Finding the share of Fe replaced by Ni that gives GaFe3N (Pm-3m) the wanted volume per atom

In this exercise, the share of Fe replaced by Ni is varied until the volume per atom of GaFe3N (Pm-3m) lies within 0.002 Å³ of 10.879 Å³. The volume per atom is calculated with PBE in Quantum ESPRESSO 7.5. The settings that can be run are 33.3, 66.7, 83.3 and 100 %, and nothing in between.

We start at 100 % and obtain 10.834 Å³. Since the starting setting was an extreme one and its result came out too low, the search can only move in one direction. Trying 66.7 % gives 10.880 Å³.

The target of 10.879 Å³ is now met within the tolerance, and the search is complete. If one interpolates between the runs, 10.879 Å³ itself falls at about 67.4 %.